## The mean nearest-neighbour distance of crystals that contain tin and a search for a target value

The task: among 12 crystals that contain tin, find one whose mean nearest-neighbour distance is 2.34 Å, within 0.03 Å. We run optB88-vdW in SIESTA for one crystal at a time.

We do not need to calculate the mean atomic mass. It is known for all candidates:

```
candidate,structure,mean atomic mass (u)
CdSnS2,P4mm,73.81
In2Ni3Sn2,C2/m,91.88
MgGe2SnO5,P3m1,40.92
Si3SnC4,P3m1,31.38
GeSnS2,Cmc2_1,63.86
Sr2HfSnO6,I4/m,56.84
Sn4Se3S,Pm-3m,92.98
SrAl2SnO6,R32,35.63
TiSnSe2S2,P2/m,64.77
Zn3SnO,Pm-3m,66.17
ZrSnTe2S2,P-6m2,88.21
Sn2Pb4Sb2O13,Imm2,72.27
```

Among crystals that contain tin, a higher mean atomic mass mostly goes with a larger mean nearest-neighbour distance, according to earlier results. That helps us pick the next candidate. First up is Sr2HfSnO6, with a mean nearest-neighbour distance of 2.19 Å. That is too low. So next we pick a crystal with a higher mean atomic mass: Zn3SnO, at 66.17 u. It gives 2.33 Å. The search is over after two runs: this crystal is the one we were looking for.